Which of 9 crystals of space group P-3m1 that contain chlorine has a band gap of 1.907 eV, within 0.200 eV? Candidates are calculated one at a time with PBEsol in VASP. The volume per atom of every candidate is known from earlier calculations and is listed below.

```
candidate   volume per atom (Å³)
SrHfCl2                     20.5
Na3BrCl2                    23.2
Cs2BrCl                     43.8
KTlCl2                      31.2
Ag2AuCl3                    20.2
Rb3BrCl2                    36.6
In2CuCl3                    22.6
Rb2CuSbCl6                  27.1
K3BrCl2                     32.0
```

Earlier results for crystals of space group P-3m1 that contain chlorine indicate that those with a larger volume per atom mostly have a larger band gap, and the search uses this.

Starting with SrHfCl2, the result is 0.000 eV.

To raise the result, Rb2CuSbCl6 is tried, with a larger volume per atom of 27.1 Å³. It gives 1.832 eV.

This crystal is the match, found after two runs.